**Tuning the band gap of GaIn3Se3S (single layer) through the biaxial strain in its plane**

For GaIn3Se3S (single layer), the biaxial strain in its plane is to be found at which the band gap comes to 1.422 eV, with a tolerance of 0.020 eV. The runs are done with LDA in GPAW. Prior to these calculations, the structures were relaxed with r2SCAN. No settings other than -1.5, -0.75, 0, +0.75 and +1.5 % are accessible for the runs.

At 0 %, a value of 1.307 eV is found in the first run. The result is too low, and the direction cannot be told from a single run. At +1.5 %, 1.081 eV is then found. Linear estimation from the last two runs points to about -0.76 %, so -0.75 % is used as the nearest setting. This yields 1.412 eV. The target of 1.422 eV is reached within the tolerance. No further settings were tried.